## Finding a crystal with the wanted electron affinity among films with (110) faces

The question is which of 11 films with (110) faces has an electron affinity of 4.5 eV, within 0.1 eV. I calculated candidates one at a time using r2SCAN in GPAW.

I collected the band gap of the candidates from earlier calculations in this table:

| candidate | crystal structure | film | band gap (eV) |
|---|---|---|---|
| AlN(110) | rock salt | 15.7 Å | 1.674 |
| Na2PtH6(110) | Fm-3m | 7.7 Å | 4.147 |
| Na3BrCl2(110) | I4/mmm | 11.4 Å | 5.534 |
| Li2S(110) | antifluorite | 6.0 Å | 3.646 |
| GaCuS2(110) | I-42d | 9.4 Å | 1.700 |
| InAgSe2(110) | I-42d | 10.7 Å | 1.304 |
| Al3As2N(110) | – | 12 Å, N at the surface | 0.251 |
| Si3Sn(110) | C2/m | 11.6 Å, H-capped | 1.368 |
| SrCaTe2(110) | P4/mmm | 12.9 Å | 2.240 |
| CaSe(110) | rock salt | 10.4 Å | 2.122 |
| CuSi2N3(110) | Cmc2_1 | 14.2 Å | 2.361 |

Among films with (110) faces, a larger band gap has mostly gone with a smaller electron affinity in earlier results, so I let that guide which candidate to try. I began with Li2S(110) and got 1.9 eV. Since the result is below the target, I picked Al3As2N(110), with a smaller band gap of 0.251 eV. Its result is 4.5 eV. This crystal fits the target within the tolerance, and I stopped the search after two runs.